Tuning the band gap of Hf2TiSnS8 (single layer) by biaxial strain in its plane

At which biaxial strain in its plane does the band gap of Hf2TiSnS8 (single layer) reach 0.60 eV, within 0.01 eV? This is answered here by calculations with PBE in GPAW 26.7.0. These calculations start from structures that had already been relaxed with PBEsol. For reference, the available settings are 0, +0.8, +1.6 and +3.2 %, and no others.

We begin at 0 %, which gives 0.48 eV. Since the first run already used the outermost setting and fell short, only one side of the range is left to try. With +0.8 %, the value comes out at 0.54 eV.

From the last two runs, a linear estimate gives roughly +1.60 %. The next run is at +1.6 %, the nearest available setting, with a result of 0.60 eV. The value is now close enough to 0.60 eV, and the search ends after three runs.

All runs described so far appear in the following table, in the order they were carried out.

<table>
<tr><th>strain (%)</th><th>band gap (eV)</th></tr>
<tr><td>0</td><td>0.48</td></tr>
<tr><td>0.8</td><td>0.54</td></tr>
<tr><td>1.6</td><td>0.60</td></tr>
</table>